At which pressure does the band gap of Si5GeN8 (I-4) reach 3.770 eV, within 0.010 eV? This section answers the question with PBEsol calculations in Quantum ESPRESSO. Calculations are available only at 0, 4, 8 and 12 GPa.

At 0 GPa, the starting point, the value is 3.557 eV.

A value that is too low at the extreme setting of the range leaves only one direction open. The search continued with 8 GPa and obtained 3.704 eV.

A straight line through the last two runs reaches the target at about 11.6 GPa. The nearest available setting is 12 GPa, which gives 3.765 eV.

This lies within the tolerance, and the search ends after three runs.